# Finding the pressure that gives LiGa2AgSi2 (P-3m1) a chosen density

At which pressure does the density of LiGa2AgSi2 (P-3m1) reach 5.21 g/cm³, within 0.05 g/cm³? Calculations with PBE in VASP answer this. Calculations are available only at the following settings: 0, 1.5, 3 and 6 GPa.

A first run at 0 GPa yields 4.80 g/cm³. The value so far is too low. Since pressure raises the density, the next setting should lie on the side this indicates, so we try 1.5 GPa. It gives 4.97 g/cm³. A straight line through the last two runs reaches the target at about 3.6 GPa. The nearest available setting is 3 GPa, which gives 5.11 g/cm³. The direction was right, but the step was too small. A run further on, at 6 GPa, gives 5.36 g/cm³. The target of 5.21 g/cm³ lies between the results for 3 GPa and 6 GPa, which are neighbouring settings, but neither result is within the tolerance. The closer of the two is 3 GPa, at 5.11 g/cm³. A straight line between the two results reaches the target at about 4.2 GPa.